**The pressure that gives YS (rock salt) a chosen linear thermal expansion coefficient at 300 K**

The question here is at which pressure the linear thermal expansion coefficient at 300 K of YS (rock salt) reaches 11.16 ×10⁻⁶/K, within 0.05 ×10⁻⁶/K. It is answered with PET-OMAD-S calculations in UPET. For this question the available runs cover 0, 0.5, 1 and 1.5 GPa only.

At 1 GPa, the starting point, the calculation yields 10.79 ×10⁻⁶/K. The value lies below the target. With only one point it is unclear in which direction to move, so the next run is at 0 GPa. It gives 11.41 ×10⁻⁶/K. Taking a straight line through the previous two runs, the target falls at about 0.40 GPa, and the closest setting that can be used, 0.5 GPa, produces 11.13 ×10⁻⁶/K. This meets the target of 11.16 ×10⁻⁶/K within the tolerance, and the search is complete.

All runs from the steps above are collected in the table below, kept in the order in which they were done.

```
pressure (GPa),linear thermal expansion at 300 K (×10⁻⁶/K)
1,10.79
0,11.41
0.5,11.13
```